# Selection of crystals that contain arsenic by band gap

To find which of 11 crystals that contain arsenic came to a band gap of 0.9 eV, within 0.1 eV, candidates were calculated singly in VASP 6.6.1 with r2SCAN. Before these calculations, all structures had been relaxed with PBE.

The candidates are listed below with their known mean atomic mass.

```
candidate       structure  mean atomic mass (u)
BiSbAsPO10             P1                    43
ZnGeAs2             I-42d                    72
Ga2SbAs             P-4m2                    84
TaAsO5               Pnma                    48
AlGa2As3           P6_3mc                    65
MgVAsP              P-6m2                    45
NbAs            rock salt                    84
In6AsP5                Cm                    77
Ga2InAsP2            Imm2                    65
Ni4BiAs3             Pmm2                    84
Li2Ag2Sn2SbAs3       Fmm2                    81
```

Earlier results for crystals that contain arsenic showed that those with a higher mean atomic mass mostly had a smaller band gap, and this guided the choice of candidates.

First, TaAsO5 was taken, giving a band gap of 3.5 eV.

A candidate with a higher mean atomic mass was needed because the result was too high. Ga2SbAs, with 84 u, gave 0.0 eV.

Drawing a straight line through the previous two results pointed to a mean atomic mass of about 75 u. Among those left, In6AsP5 (77 u) was closest. Its result was 0.7 eV.

A linear estimate from the last two results placed the target near a mean atomic mass of 75 u. The closest candidate left was ZnGeAs2, with 72 u, which gave 0.3 eV.

ZnGeAs2 went against the expected trend, moving away from the target, which showed that more than the mean atomic mass mattered. A candidate with a lower mean atomic mass was needed because the result was too low. AlGa2As3, with 65 u, gave 1.0 eV.

This was the crystal sought, and the search ended after five runs.